### Search among films with (010) faces for a target ionisation energy

We look for a crystal among 9 films with (010) faces with an ionisation energy of 4.913 eV, to within 0.040 eV. Each run covers one candidate, with PBEsol+D3 in GPAW 26.7.0. Before these calculations, all structures had been relaxed with PBE. Earlier calculations have already provided the band gap of every candidate:

```
candidate,crystal structure,film,band gap (eV)
Zn3CdHg2Se6(010),Cm,19.0 Å,0.590
LiBC5(010),Amm2,7.6 Å,0.603
Sb4Te3Se3(010),C2/m,8.3 Å,0.916
SnSiO4(010),Cmmm,9.8 Å,1.221
GaIn4As5(010),Imm2,10.8 Å,0.600
AlGa3As2P2(010),Cm,8.0 Å,1.193
Ga2Te3(010),Cc,19.3 Å,0.567
CaMgC4(010),Cm,5.5 Å,2.410
GaIn2AsP2(010),Imm2,8.3 Å,0.919
```

Earlier results for films with (010) faces show that those with a larger band gap mostly have a higher ionisation energy. This guides the choice. We start with Zn3CdHg2Se6(010). Its ionisation energy comes out as 5.494 eV. This is too high, so next is a crystal with a smaller band gap: Ga2Te3(010), with 0.567 eV. It gives 4.931 eV. This crystal fits the target within tolerance, so the search stops here.